Search over pressure for Ga5InAs3P3 (P3m1). Goal: band gap = 0.77 eV within 0.02 eV. Runs: PBEsol, ABINIT. Structures relaxed beforehand with PBE. Runs are available only at 0, 1.5, 3 and 4.5 GPa.

The first calculation, at 0 GPa, gives 0.38 eV. Result of the first run is below the target. That run already sat at the limit of the range, so the search can only move one way. 1.5 GPa gives 0.52 eV. Estimate by straight line: 4.2 GPa. Next run at 4.5 GPa: 0.76 eV. The result is close enough to 0.77 eV. Search ends.